Which of 12 crystals of space group R3m has an elastic constant C12 of 51 GPa, to within 2 GPa? The elastic constant C12 is obtained candidate by candidate from PET-MAD-S 1.6+D3(BJ) calculations in UPET 0.3.1.

The table below lists the mean nearest-neighbour distance of each candidate, taken from earlier calculations.

| candidate | mean nearest-neighbour distance (Å) |
|---|---|
| GaIn4N5 | 2.086 |
| Al7GaP8 | 2.357 |
| Zn2Cd3Te5 | 2.716 |
| CsLaNF | 2.645 |
| AlGaSbP | 2.434 |
| Hg4Te3Se | 2.767 |
| AlIn4Sb2P3 | 2.539 |
| ZnCdAsBr | 2.486 |
| Bi2TeSeS | 2.946 |
| Bi3SbTe3Se3 | 2.975 |
| InSbTe2S | 2.891 |
| MgZn6Se7 | 2.445 |

Among crystals of space group R3m, a larger mean nearest-neighbour distance has in earlier results mostly gone together with a lower elastic constant C12, and the selection follows this relation.

The initial calculation, for Hg4Te3Se, yields 35 GPa.

A result below the target calls for a crystal with a smaller mean nearest-neighbour distance. The next candidate, AlIn4Sb2P3 (2.539 Å), gives 40 GPa.

The value lies below the target. The search therefore moves to AlGaSbP, with a smaller mean nearest-neighbour distance of 2.434 Å, and obtains 41 GPa.

Since the result is too low, Al7GaP8 is chosen next for its smaller mean nearest-neighbour distance (2.357 Å). Its calculation yields 50 GPa.

The calculation for Al7GaP8 gives 50 GPa, which meets the target of 51 GPa. The search required four runs.